Search over biaxial strain in the (001) plane for a given minimum optical phonon frequency of Mg3ZnO4 (Cmmm)

The question addressed here is which biaxial strain in the (001) plane gives Mg3ZnO4 (Cmmm) a minimum optical phonon frequency of 150.2 cm⁻¹, to within 0.2 cm⁻¹. Runs are carried out with PBEsol in VASP. Runs may be carried out at -1.2, 0, +1.2 and +2.4 %, and at no other settings.

Run one is made at 0 % and gives 156.4 cm⁻¹. That is too high, but which way to go is not yet known from one run. A trial at -1.2 % gives 161.2 cm⁻¹.

On a linear estimate from the two most recent runs, the target lies near +1.6 %. A run at +1.2 %, the nearest available setting, gives 150.9 cm⁻¹. Still short of the target, though heading the right way, so the next run goes on to +2.4 %. The result is 149.7 cm⁻¹. Between the adjacent settings +1.2 % and +2.4 % the result crosses 150.2 cm⁻¹, but neither result is within tolerance, so no available setting qualifies. The closest is +2.4 % (149.7 cm⁻¹). Interpolating linearly between them gives an estimate of about +1.9 %.